Among 15 films that contain tellurium, I looked for one with an ionisation energy of 5.50 eV within 0.06 eV, calculating the ionisation energy with HSE06 in VASP for one candidate at a time. All calculations start from structures that I relaxed previously with PBEsol. The following table gives the previously calculated band gap for each candidate.

```
candidate          crystal structure                    film  band gap (eV)
ScInTeS(11-20)                     –  7 Å, Te at the surface            1.4
KNaLi2Te2(110)                  Pmma                   9.3 Å            2.8
Ge3Sn2Te3Se2(010)                 Cm                   8.3 Å            1.0
Zn2TeSe(11-20)                  P3m1                   8.3 Å            2.9
GeSn2Te2S(11-20)                P3m1                   8.4 Å            1.0
MnCdTe2(11-20)                  P3m1                   9.0 Å            2.1
SnPb2Te2Se(10-10)              P-3m1                  15.4 Å            0.8
Ru2Te3S(010)                       –  13 Å, S at the surface            0.7
CaMgTe2(11-20)                  P3m1                   9.5 Å            3.3
RhAsTe(001)                    P2_13                  15.4 Å            0.6
Y2TeO2(100)                   I4/mmm                   7.8 Å            1.4
CdHgTeS(11-20)                  P3m1                   6.6 Å            2.2
YAgTe2(100)                  P-42_1m                   6.9 Å            2.0
HgZnTe2(11-20)                   R3m                   8.9 Å            1.8
Mg5TeS4(100)                   I-4m2                   4.1 Å            2.0
```

Within films that contain tellurium, earlier calculations show that the ionisation energy mostly rises together with the band gap, such that a larger band gap means a higher ionisation energy. The search followed this trend.

I began with Y2TeO2(100) and found an ionisation energy of 3.32 eV.

The result lies below the target, which calls for a larger band gap. I took CaMgTe2(11-20), at 3.3 eV, and its calculation gave 6.01 eV.

Drawing a straight line through the two most recent points, I expect the target at a band gap of roughly 2.9 eV. I therefore calculated Zn2TeSe(11-20), whose band gap of 2.9 eV is the closest left, and obtained 6.03 eV.

The result for Zn2TeSe(11-20) moved away from the target, contrary to the rule of thumb, so the band gap is evidently not all that matters. I continued the search nonetheless. Since the result is above the target, the next candidate was CdHgTeS(11-20), with a smaller band gap of 2.2 eV. This gave 6.06 eV.

The calculation for CdHgTeS(11-20) departs from the rule of thumb, moving away from the target. Other factors besides the band gap evidently play a role. I proceeded with the search. With the result too high, I selected HgZnTe2(11-20), which has a smaller band gap of 1.8 eV. It yielded 5.52 eV.

This agrees with 5.50 eV within the tolerance, so no further candidates needed to be examined.